Which of the crystals of two elements has the wanted band gap?

Which of 12 crystals of two elements has a band gap of 3.305 eV, within 0.100 eV? We calculate the band gap for one candidate at a time with RPBE in VASP 6.6.1. All calculations start from structures that had already been relaxed with r2SCAN.

The mean atomic mass is already known for each candidate and is listed below.

| candidate | structure | mean atomic mass (u) |
|---|---|---|
| AlRu | CsCl type | 64 |
| Au3Pt | Cu3Au type | 196 |
| TiRu | CsCl type | 74 |
| GeO2 | P6_222 | 35 |
| SiGe | wurtzite | 50 |
| BaO2 | Pnma | 56 |
| AlN | zinc blende | 20 |
| Ag3W4 | Fmm2 | 151 |
| GeO2 | Pccn | 35 |
| InN | wurtzite | 64 |
| GeO2 | P3_221 | 35 |
| GaN | wurtzite | 42 |

Earlier work on crystals of two elements suggests a helpful rule for them: where the mean atomic mass is higher, the band gap is mostly smaller. This guides the choice.

The first candidate is Ag3W4, with a band gap of 0.000 eV. The value falls short, so we move to SiGe, with a lower mean atomic mass of 50 u, and obtain 0.520 eV. With the result below the target, we try AlN, whose mean atomic mass of 20 u is lower. Its result is 3.362 eV. This crystal fits the target of 3.305 eV, which ends the search.